We sought the crystal among 16 crystals that contain lead whose band gap is 0.895 eV, within 0.100 eV. The band gap was calculated for one candidate at a time with RPBE in GPAW. The calculations used structures that had previously been relaxed with PBEsol. The candidates and their known mean atomic mass are listed below.

```
candidate	structure	mean atomic mass (u)
HfTiPb2O6	P4/mmm	74
Ba2PbAs2O8	P1	58
CdPb2SeS2	P-3m1	112
BaCaPb2O6	P4/mmm	69
PdPb4	Ccce	187
NiPb2N2	I4/mmm	100
TiPb3O6	P4/mmm	77
TiSnPb2O6	Pmm2	68
Au4Pb2SbAsP2	Cm	146
HgPb2Cl6	I4/mmm	92
SnPb2Se3	Pmmm	128
Mg2Pb4TeSe4S	Amm2	113
ZrHfPb2O6	Fm-3m	78
PbTiO3	P4mm	61
HfPbO3	cubic perovskite	87
ZnPb3Se2S2	P3m1	114
```

In earlier results for crystals that contain lead, crystals whose mean atomic mass is higher mostly have a smaller band gap. We rely on this trend when selecting candidates.

For the first candidate, PbTiO3, the band gap came out as 1.750 eV. The last result exceeded the target. We therefore moved to a higher mean atomic mass and calculated HgPb2Cl6 (92 u), obtaining 0.853 eV. It is therefore the crystal that was looked for. The search required two runs.